### Width of the top valence band of BaTiO3 (P4mm) as a function of pressure

This section describes a search for the pressure that brings the width of the top valence band of BaTiO3 (P4mm) to 1.23 eV, within a tolerance of 0.02 eV. All runs used PBE in the unnamed code. Only the settings -1, 0, 0.3, 0.7, 1.5, 3, 5, 7.5 and 10 GPa are accessible in these calculations.

A first run at 0 GPa gives 1.39 eV. The value is above the target. Since one run alone cannot tell us which way to go, we tried 0.3 GPa next and obtained 1.38 eV.

The linear estimate based on the last two runs is about 4.80 GPa. At 5 GPa, the nearest setting available, the result is 1.16 eV. A straight line through the last two runs reaches the target at about 3.50 GPa. The nearest available setting is 3 GPa, which gives 1.24 eV. This is within the tolerance, so the search is complete.